The target was a maximum zone-centre phonon frequency without LO shift of 241 cm⁻¹, with a tolerance of 20 cm⁻¹, and the candidates were 11 crystals that contain calcium. Each run used PBE in CP2K and covered a single candidate. Each candidate's mean nearest-neighbour distance had been calculated earlier. The values were as follows.

| candidate | mean nearest-neighbour distance (Å) |
|---|---|
| CaSnO3 (cubic perovskite) | 2.2080 |
| CaAg2IN (P4/mmm) | 2.5115 |
| Ca4ZnBi (P4mm) | 3.2207 |
| RbCaInP2 (P-4m2) | 2.9076 |
| SrCaO2 (P-6m2) | 2.5013 |
| Ca2PbH6 (P-3m1) | 2.3710 |
| SrCaTi2O6 (I-42m) | 2.0878 |
| CaZrO3 (cubic perovskite) | 2.2391 |
| BaCaZn2Ge2 (P-6m2) | 2.8115 |
| CaSe (rock salt) | 2.9803 |
| Ca2IN (R-3m) | 2.7115 |

Among crystals that contain calcium, earlier results showed that the maximum zone-centre phonon frequency without LO shift was mostly lower where the mean nearest-neighbour distance was larger. The search followed this trend.

The search started with SrCaO2. Its maximum zone-centre phonon frequency without LO shift was 482 cm⁻¹.

Since the last result was too high, a candidate with a larger mean nearest-neighbour distance was taken. For BaCaZn2Ge2 (2.8115 Å), 198 cm⁻¹ was obtained.

A straight line through the last two results put the target at a mean nearest-neighbour distance of about 2.7645 Å. Of the remaining candidates, Ca2IN came nearest, at 2.7115 Å, and gave 367 cm⁻¹.

After three runs, the search was stopped. The results gathered and the guiding rule placed the mean nearest-neighbour distance of the wanted crystal between 2.7115 Å and 2.8115 Å, but no remaining candidate had a value there. Of the crystals computed, BaCaZn2Ge2 came closest, with 198 cm⁻¹.